Here the aim was an ionisation energy of 8.5 eV, within 0.1 eV, among 10 films with (0001) faces. Each candidate was calculated in turn at the r2SCAN level in GPAW. For each candidate, the table below lists the band gap from earlier calculations.

```
candidate       crystal structure                               film  band gap (eV)
Si2Ge2F(0001)                   –   13 Å, H-capped, F at the surface            0.8
Sn3N4(0001)                P6_3/m                              6.9 Å            0.6
Lu2S3(0001)                  R-3c                              9.0 Å            2.9
HfC(0001)                P6_3/mmc                             11.6 Å            0.5
SiSn(0001)                  P-6m2                   20.9 Å, H-capped            0.5
Na3Sb(0001)              P6_3/mmc                             14.3 Å            1.0
Si2Ge2Cl(0001)                  –  13 Å, H-capped, Cl at the surface            0.7
GeO2(0001)                 P3_221                              5.7 Å            2.7
Sn(0001)                 P6_3/mmc                   11.4 Å, H-capped            0.2
SnO2(0001)                 P3_221                              8.3 Å            2.3
```

For films with (0001) faces, earlier results indicate that the ionisation energy is mostly higher where the band gap is larger. This served as a guide in the search. For Si2Ge2Cl(0001), the first candidate, the calculated ionisation energy is 6.1 eV. With the value below the target, we turned to SnO2(0001), whose band gap is larger at 2.3 eV, giving 7.7 eV. Being too low, the value calls for a larger band gap. For GeO2(0001), with 2.7 eV, the result is 8.5 eV. The search among crystals stopped here, with the sought crystal identified after three runs.